Which of 8 crystals of space group Pmm2 has a band gap of 2.32 eV, within 0.09 eV? The band gap is calculated with PW91 in VASP, one candidate at a time. Earlier calculations give the formation energy for every candidate, as listed below.

| candidate | formation energy (eV/atom) |
|---|---|
| AlGa3SbP3 | -0.38 |
| AlGa3SbAs3 | -0.33 |
| AlTlAsP | -0.19 |
| YAlAsP | -0.72 |
| TiSnPb2O6 | -1.92 |
| ZrTiPb2O6 | -2.49 |
| HfTiPb2O6 | -2.53 |
| AlInAsP | -0.40 |

Earlier data on crystals of space group Pmm2 show a tendency that helps here. Those with a higher formation energy mostly have a smaller band gap, and the next candidate is chosen accordingly. For TiSnPb2O6, the first candidate, the calculated band gap is 1.92 eV. Because this is too low, we try ZrTiPb2O6, which has a lower formation energy (-2.49 eV/atom), and obtain 2.33 eV. This is close enough to 2.32 eV, so this crystal is the answer to the search.